## Tuning the lattice parameter c of LaAgO2 (P6_3/mmc) by pressure

Using SevenNet with SevenNet-l3i5, we search for the pressure giving LaAgO2 (P6_3/mmc) a lattice parameter c of 12.2685 Å, within 0.0100 Å. The available settings are 0, 5, 10 and 20 GPa, and runs are limited to these.

The first run, at 5 GPa, gives 12.3684 Å. So far the result is too high. Given that pressure usually shortens the lattice parameters, 10 GPa is the natural next step, and it gives 12.3071 Å. Still short of the target, though in the right direction, we continue to 20 GPa and get 12.2739 Å. The target of 12.2685 Å is thus met within the tolerance after three runs.

The runs described above are listed below in the order they were made.

```
pressure (GPa),c (Å)
5,12.3684
10,12.3071
20,12.2739
```